Selection of a crystal with a chosen Fermi velocity from crystals that contain titanium

The search concerns 8 crystals that contain titanium. The aim is to find one with a Fermi velocity of 4.98 ×10⁵ m/s ± 0.10 ×10⁵ m/s, calculating the candidates one at a time with rSCAN in Quantum ESPRESSO. The structures used here are those obtained by relaxation with PBEsol.

The table gives the known mean atomic mass for every candidate.

| candidate | mean atomic mass (u) |
|---|---|
| TiSi2 (I4/mmm) | 34.68 |
| TiTa (Cmmm) | 114.41 |
| Ti2PdPt (Pmm2) | 99.31 |
| Ti2AuPd (Pmm2) | 99.78 |
| TiMo2 (Fmmm) | 79.92 |
| Ti2CN (P4/mmm) | 30.44 |
| TiN (rock salt) | 30.94 |
| TiSi (NiAs type) | 37.98 |

Previous results for crystals that contain titanium relate the two properties. Those with a higher mean atomic mass mostly have a lower Fermi velocity, and this directs the choice.

For the first candidate, TiN, the calculated Fermi velocity is 7.68 ×10⁵ m/s. Since the value is too high, the search moves to a higher mean atomic mass. Ti2PdPt, with 99.31 u, gives 3.50 ×10⁵ m/s. A straight line through the last two results puts the target at a mean atomic mass of about 75.10 u. Of the remaining candidates, TiMo2 is nearest, with 79.92 u. It gives 4.91 ×10⁵ m/s. This crystal fulfils the condition. The search ends after three runs.